The task is to find the biaxial strain in the (0001) plane at which TiAsCl (P3m1) has a density of 4.363 g/cm³, to within 0.007 g/cm³. I use PBE+D3(BJ) in VASP 6.6.1 for the runs. Calculations can be run at -1, -0.5, 0, +0.5 and +1 %, but not at values in between or beyond these.

The run at 0 % comes first and gives 4.294 g/cm³.

The value so far is too low. Since stretching a crystal usually lowers its density, I moved to −1 %, which gave 4.362 g/cm³. With that, the target is met and no further runs are needed.